## Density of Mg3Zn2O5 (R-3m) as a function of pressure

At which pressure does the density of Mg3Zn2O5 (R-3m) reach 4.85 g/cm³, within 0.01 g/cm³? Calculations with PBE in VASP are used to find out. For this, the options are 0, 2, 4 and 8 GPa, with nothing outside that list.

First up is 0 GPa, giving 4.79 g/cm³. The current value is too low. It is known that pressure raises the density, so 4 GPa is the sensible next setting. It gives 4.91 g/cm³. A straight line through the last two runs reaches the target at about 2.0 GPa. The nearest available setting is 2 GPa, which gives 4.85 g/cm³. That is within tolerance of the target, so the search stops here after three runs.

For reference, the runs described so far are collected below in the order in which they were made.

```
pressure (GPa)  density (g/cm³)
0                          4.79
4                          4.91
2                          4.85
```